The density of PdIr2 (I4/mmm) as a function of strain along [001] under uniaxial stress

The task is to find the strain along [001] under uniaxial stress at which PdIr2 (I4/mmm) has a density of 19.333 g/cm³, to within 0.010 g/cm³. The calculations use PET-OMAD-S in UPET 0.3.1. The choice of settings is limited to -3, -2, -1 and 0 %.

The first run, at -1 %, gives 19.196 g/cm³. The value so far is too low. Since stretching a crystal usually lowers its density, the next run uses -2 %. It gives 19.268 g/cm³. From the last two runs, a linear estimate gives roughly -2.9 %. The nearest setting is -3 %, with a result of 19.336 g/cm³. The value is close enough to the target, so the search ends after three runs.